Searching among crystals of space group P-4m2 for a wanted longitudinal speed of sound

My aim was to find a crystal among 14 crystals of space group P-4m2 with a longitudinal speed of sound of 5.82 km/s, allowing a deviation of 0.10 km/s. Each candidate was calculated separately with MACE-MPA-0 in MACE 0.3.16. For each candidate, the mean nearest-neighbour distance is known from earlier calculations, as shown in the following table.

| candidate | mean nearest-neighbour distance (Å) |
|---|---|
| CrFeNi3Pt3 | 2.615 |
| Ti2MnAl2FePt2 | 2.613 |
| Al3CuP2S2 | 2.337 |
| V2CoNiSi2 | 2.344 |
| TiFeNi3Pt3 | 2.623 |
| Al2AsP | 2.409 |
| WSiC2 | 1.925 |
| In2SbP | 2.681 |
| Mn2Co3Ni3 | 2.512 |
| TiTa3Co8 | 2.504 |
| GePb2C | 2.464 |
| Fe2Co3Ni3 | 2.505 |
| Mg2Co3Pd3C2 | 2.107 |
| FeCo4Ni3 | 2.494 |

Earlier results for crystals of space group P-4m2 show that those with a larger mean nearest-neighbour distance mostly have a lower longitudinal speed of sound. I used this to guide my choice.

For Al3CuP2S2, the first candidate, I got a longitudinal speed of sound of 6.74 km/s. This was too high, so I chose a crystal with a larger mean nearest-neighbour distance next: Fe2Co3Ni3, whose mean nearest-neighbour distance is 2.505 Å. It gave 5.88 km/s. That meets the target of 5.82 km/s within the tolerance, so this is the crystal I wanted, found after two runs.